At what strain along [0001] under uniaxial stress is the volume per atom of LaGaO3 (R-3c) equal to 12.24 Å³, within 0.01 Å³? We answer with PET-OMat-S runs in UPET 0.3.1. We may compute the crystal at -0.75, 0, +0.75 and +1.5 % and at no other setting.

Start at 0 %: the result is 12.19 Å³.
The value is too low. We know that stretching a crystal usually gives it more volume, so +1.5 % is the setting to try, and it yields 12.29 Å³.
A straight line through the last two runs reaches the target at about +0.75 %. The nearest available setting is +0.75 %, which gives 12.24 Å³.
Close enough to 12.24 Å³, within the tolerance. Done.